This search looks for the biaxial strain in the (100) plane that brings the minimum direct gap of BPO4 (I-4) to 11.761 eV. A deviation of up to 0.020 eV is accepted. All runs use GLLB-SC in GPAW. The atomic positions and cell shapes were taken from a prior r2SCAN relaxation. Calculations could be carried out at 0, +1, +2 and +3 % and at no other settings.

We begin at 0 %. The result is 12.080 eV. Since the first setting lies at one end of the range, a result that is too high leaves only one side open. The search moves to +2 %. This run gives 11.767 eV. The tolerance is met, and the search stops after two runs.